Search among crystals of four elements for a given mean nearest-neighbour distance

Question: which of 12 crystals of four elements has a mean nearest-neighbour distance of 2.1730 Å, within 0.0300 Å? The mean nearest-neighbour distance is calculated with PBEsol in GPAW 26.7.0, one candidate at a time.

For all candidates the mean atomic mass is available in advance, as listed below.

```
candidate    structure  mean atomic mass (u)
YZrHCl             R3m                  54.1
Hf3ZnGa3Co2        P-6                 103.1
SrGe2PbO6        Fm-3m                  53.6
Nb2CuBiO6         Pmm2                  55.4
FeCo2Ni4Pt       P-4m2                  75.4
KLaIrO4           I4mm                  62.0
GaInHgTe4         Ama2                 127.9
Hf3Ti3Al2C4      P-3m1                  65.1
Ba2SrIrO6        Fm-3m                  65.0
Zn2BeHg3S6          Cm                  77.8
NaBiTeSe          P3m1                 109.6
AlAgSeS             Cc                  61.5
```

Earlier results for crystals of four elements show that those with a higher mean atomic mass mostly have a larger mean nearest-neighbour distance. This guides the choice of candidates.

The search begins with SrGe2PbO6, for which the calculated mean nearest-neighbour distance is 2.0732 Å. This is too low, so a crystal with a higher mean atomic mass is next: KLaIrO4, with a mean atomic mass of 62.0 u. It gives 2.1008 Å. Linear estimate from the last two points: target at a mean atomic mass of about 84.0 u. Closest remaining candidate: Zn2BeHg3S6, at 77.8 u. Result: 2.3055 Å. A straight line through the last two results puts the target at a mean atomic mass of about 67.6 u. Of the remaining candidates, Hf3Ti3Al2C4 comes nearest (65.1 u). It gives 2.2902 Å. The value is above the target. The next candidate, Ba2SrIrO6, has a lower mean atomic mass (65.0 u) and gives 2.1806 Å. This crystal satisfies the tolerance for the target value 2.1730 Å, which ends the search after five runs.